Among 8 crystals that contain magnesium, we want one with a formation energy of -0.42 eV/atom, give or take 0.08 eV/atom. The calculations use r2SCAN in the unnamed plane-wave code and treat one candidate per run. Each candidate's mean atomic mass is known in advance. The values are:

```
candidate   structure  mean atomic mass (u)
Mg2TiSnO6        Pmm2                 31.12
Mg3Sn2S2         R-3m                 53.49
MgHg2Te3         P3m1                134.71
Y3MgO           Pm-3m                 61.40
MgZn3Ag2         Cmcm                 72.70
Mg2ZnCdSe4       P3m1                 67.79
MgPb2Te2Se     I4/mmm                128.81
Mg3ZnO4          Pmmm                 25.29
```

Earlier results for crystals that contain magnesium show that those with a higher mean atomic mass mostly have a higher formation energy. This guides which candidate to try next. The first candidate is MgPb2Te2Se, and its formation energy comes out as -0.68 eV/atom. Too low, so we choose a higher mean atomic mass. The next candidate is MgHg2Te3 (134.71 u), which gives -0.48 eV/atom. Its result is within the tolerance, so the search stops here with this crystal as the answer.